## Tuning the mean nearest-neighbour distance of TiCu (P4/nmm) through the pressure

The question was what pressure brings the mean nearest-neighbour distance of TiCu (P4/nmm) to 2.592 Å, give or take 0.002 Å. I searched for the answer with PBE in SIESTA 5.4.2. I can't choose the setting freely. The runs can be done at 0, 1.5, 3 and 6 GPa and at no other values.

Starting at 0 GPa, I got a value of 2.600 Å.

The value so far was too high. Since pressure usually brings the atoms closer together, I knew which side to go to, and the next run at 3 GPa gave 2.583 Å.

From a linear estimate based on the last two results, the target should lie near 1.4 GPa. I ran the closest available setting, 1.5 GPa, and got 2.591 Å.

That meets the target: at 1.5 GPa the value is 2.591 Å. It took three runs in all.